The question was at which share of Os replaced by Fe the band gap of In3Os (P4_2/mnm) would reach 0.390 eV, within 0.008 eV, and we answered it with TM calculations in VASP 6.6.1. The geometries came from an earlier relaxation with r2SCAN. Only the settings 0, 25, 50 and 100 % are admissible for the calculations.

At 100 %, the starting point, the calculation gave 0.235 eV. That first run, at the outermost setting, gave a value that was too low. Nothing lay past it, so we went the other way to 25 %, and the result was 0.284 eV. We were moving the right way without getting there yet, so we pushed on to 0 % and got 0.392 eV. That landed within the tolerance, which ended the search. For exactly 0.390 eV, interpolating between the runs gave a setting of about 0.5 %.